### The share of Se replaced by S at which SrSe (rock salt) reaches a given volume per atom

Goal: the share of Se replaced by S where SrSe (rock salt)'s volume per atom comes to 26.4 Å³, within 0.1 Å³. Calculations are done with PET-OMAD-S+D3(BJ) in UPET 0.3.1. The choice of setting is limited to 0, 25, 50, 75 and 100 %.

First run: 100 %. Result: 25.6 Å³. Run one used an end setting and came out too low. That leaves settings on one side only. Next is 75 %, which gives 26.4 Å³. This is within the tolerance. The search ends.